## How the biaxial strain in the (0001) plane can be chosen to give Ca2AuBrO2 (R-3m) a set volume per atom

We now ask at which biaxial strain in the (0001) plane the volume per atom of Ca2AuBrO2 (R-3m) reaches 18.856 Å³, to within 0.060 Å³, and we answer this with calculations using vdW-DF3-opt2 in Quantum ESPRESSO. The only settings at which we can run the calculation are -4.5, -3, -1.5 and 0 %.

The search opens with a run at 0 %, which gives 19.613 Å³.

So far the result is too high. Physics tells us that stretching a crystal usually gives it more volume, and following that hint we move to −3 %, where the value comes out at 18.843 Å³. The result therefore lies close enough to the target of 18.856 Å³, and we stop after two runs.